To find the pressure at which the maximum zone-centre phonon frequency without LO shift of BaF2 (fluorite) is 288 cm⁻¹, within 2 cm⁻¹, I ran a series of calculations with PBEsol in VASP. The settings open to us are 0, 2, 4, 6 and 8 GPa, and no other values can be run.

The first run, at 0 GPa, gave 243 cm⁻¹. Since the starting run sat at the extreme end of the range and its result was already too low, the search could only move the other way. I tried 4 GPa next and got 268 cm⁻¹. The last two runs, joined by a straight line, point to about 7.2 GPa. I ran the nearest setting available, 8 GPa, which came out at 288 cm⁻¹. Since this lies within the tolerance, the search was complete after three runs.

All of the runs described so far are listed below, from first to last.

```
pressure (GPa)  max. phonon at Γ, no LO shift (cm⁻¹)
0                                                243
4                                                268
8                                                288
```